## A target formation energy among crystals that contain silicon

The search covers 12 crystals that contain silicon, looking for a formation energy of −2.43 eV/atom give or take 0.09 eV/atom. Each candidate is calculated in turn, with PBEsol in the unnamed code. The table lists the volume per atom for each candidate, taken from earlier calculations.

| candidate | structure | volume per atom (Å³) |
|---|---|---|
| Mg2SiGeP4 | I-4 | 21.315 |
| ThSiO4 | I4_1/amd | 13.347 |
| SiSn6C5 | Cm | 18.143 |
| TiZn3NiSiO8 | R3m | 10.045 |
| ZnGa2SiAs4 | I-42m | 21.965 |
| Si4GeSnO12 | C2 | 13.545 |
| Au2HgSiSe4 | I-42m | 24.944 |
| Ca6SiSnN2 | Fm-3m | 22.023 |
| HfSi3Ge2Sn2O16 | Pmm2 | 9.905 |
| Ni3IrSi4 | R3 | 11.698 |
| SiGe5N8 | I-4 | 11.002 |
| Ti2CdSi | Pmmm | 15.970 |

In earlier results for crystals that contain silicon, the formation energy was mostly higher where the volume per atom was larger. This rule, limited to crystals that contain silicon, informs the selection. ZnGa2SiAs4 is calculated first and gives −0.24 eV/atom. Above the target, so the search moves to a smaller volume per atom. ThSiO4, with 13.347 Å³, gives −3.42 eV/atom. Joining the last two points with a straight line gives a volume per atom near 16.030 Å³. Ti2CdSi, with 15.970 Å³, is nearest among the rest and gives −0.31 eV/atom. A straight line through the last two results puts the target at a volume per atom of about 14.182 Å³. Of those left, Si4GeSnO12 comes nearest (13.545 Å³) and gives −2.39 eV/atom. This crystal is the one sought. The search is complete after four runs.